# Tuning the minimum direct gap of YScSi2O7 (C2) by strain along [100] under uniaxial stress

We want the strain along [100] under uniaxial stress at which YScSi2O7 (C2) has a minimum direct gap of 6.856 eV, to within 0.007 eV. To find it we run HSE06 in the unnamed plane-wave code at several settings. The atomic positions and cell shapes used here were obtained earlier with PBEsol. Only -1, 0, +1 and +2 % are available as settings for a run.

A first calculation at +1 % yields 6.765 eV. Too low, but one point says nothing about the direction. A second run at +2 % gives 6.712 eV. From the last two runs, a straight line predicts the target at roughly -0.7 %. The nearest setting on offer is -1 %. It yields 6.857 eV. The result lies within the tolerance, and we stop the search at this point.

To keep the record complete, every run described above appears in the table below, earliest first.

| strain (%) | minimum direct gap (eV) |
|---|---|
| 1 | 6.765 |
| 2 | 6.712 |
| -1 | 6.857 |